**Screening crystals of two elements for a prescribed band gap**

Among 12 crystals of two elements, we seek one with a band gap of 1.21 eV within 0.20 eV. The band gap is calculated for one candidate at a time with PBEsol+D3(BJ) in GPAW. The crystal structures were relaxed beforehand with PBEsol. The mean atomic mass of each candidate, already known, is listed below.

\begin{tabular}{lrr}
\hline
candidate & structure & mean atomic mass (u) \\
\hline
Be2C & antifluorite & 10 \\
Cu2O & Pn-3m & 48 \\
BaAl4 & I4/mmm & 49 \\
InSb & Cmcm & 118 \\
InBi & P4/mmm & 162 \\
ZnSe & zinc blende & 72 \\
BiAs7 & R3m & 92 \\
MgO & wurtzite & 20 \\
SiS2 & I-42d & 31 \\
SiO2 & P3\_221 & 20 \\
AlSb & Cm & 74 \\
BeO & zinc blende & 13 \\
\hline
\end{tabular}

The choice of the next candidate is informed by earlier results for crystals of two elements, in which the band gap tends to be smaller where the mean atomic mass is higher. The search starts with SiS2, which gives 2.88 eV. This result is too high, so a crystal with a higher mean atomic mass is chosen next: ZnSe, with a mean atomic mass of 72 u. It gives 1.28 eV. Its result meets the target of 1.21 eV, so this is the crystal that was looked for.